# Searching crystals that contain zinc for a chosen maximum zone-centre phonon frequency without LO shift

Which of these 12 crystals that contain zinc reaches a maximum zone-centre phonon frequency without LO shift of 215 cm⁻¹? A miss of up to 10 cm⁻¹ is allowed. We compute the maximum zone-centre phonon frequency without LO shift of one candidate after another, using PET-OMAD-S in UPET. Each candidate's mean nearest-neighbour distance is already known from earlier work. Here they are.

```
candidate,mean nearest-neighbour distance (Å)
ZnCdSnTe3 (P3m1),2.777
Zn4TeSe2S (C2/m),2.553
MgZnP2C2 (Pmm2),1.903
Zn3AlPt3Sn (Amm2),2.589
MgZnO2 (P3m1),1.973
Zn2Al5Cu3 (Cm),2.480
Zn2Si (antifluorite),2.518
ZnHgTeSe (R3m),2.591
ZnSnAsP (Cc),2.421
Zn4Te3Se (P3m1),2.558
CaZnSbF (P4/nmm),2.536
Mg5ZnSeS5 (P2),2.411
```

Earlier work on crystals that contain zinc helps here. In those crystals, the maximum zone-centre phonon frequency without LO shift mostly falls as the mean nearest-neighbour distance rises. So we pick candidates accordingly.

Start with ZnSnAsP. The calculated maximum zone-centre phonon frequency without LO shift is 329 cm⁻¹. A larger mean nearest-neighbour distance should bring the value down. So we try CaZnSbF, at 2.536 Å. The result is 268 cm⁻¹. Drawing a straight line through the last two results suggests a mean nearest-neighbour distance of about 2.636 Å. Next is ZnHgTeSe, which comes nearest with 2.591 Å. It returns 175 cm⁻¹. A straight line through the last two results puts the target at a mean nearest-neighbour distance of about 2.567 Å. Of the candidates left, Zn4Te3Se comes nearest, at 2.558 Å, and it gave 218 cm⁻¹. That is the crystal we wanted. It took four runs.